Finding a target band gap among crystals of space group R3

The target is a band gap of 1.82 eV, with a tolerance of 0.10 eV, among 11 crystals of space group R3. Each candidate is calculated separately with PBEsol in GPAW 26.7.0. All geometries come from an earlier relaxation with PBE.

The mean atomic mass is already known for every candidate and is listed below.

| candidate | mean atomic mass (u) |
|---|---|
| LuAl2BiO6 | 53.39 |
| NaTeH6O6F | 18.11 |
| MgZnGe2O6 | 33.09 |
| MnCoRu2O6 | 41.20 |
| AlGa2P3 | 43.23 |
| TiFe2BiO6 | 46.45 |
| InFe3O6 | 37.83 |
| LiNbTeO6 | 35.94 |
| ScRuBi2O6 | 66.00 |
| MgZnSi2O6 | 24.18 |
| LiNb2AgO6 | 39.66 |

In earlier results for crystals of space group R3, the mean atomic mass and the band gap mostly move in opposite directions. A higher mean atomic mass therefore points to a smaller band gap, and that guides the choice.

The first candidate is LiNb2AgO6, with a band gap of 2.45 eV. Too high. The next candidate is TiFe2BiO6, whose mean atomic mass is higher at 46.45 u, and it gives 0.00 eV. A linear estimate from the last two points places the target near a mean atomic mass of 41.41 u. The nearest candidate left is MnCoRu2O6 (41.20 u), which gives 0.00 eV. No hit this time. The computed values point to a mean atomic mass between 39.66 u and 41.20 u for the crystal we are after, and no remaining candidate sits in that range. LiNb2AgO6 came closest with 2.45 eV.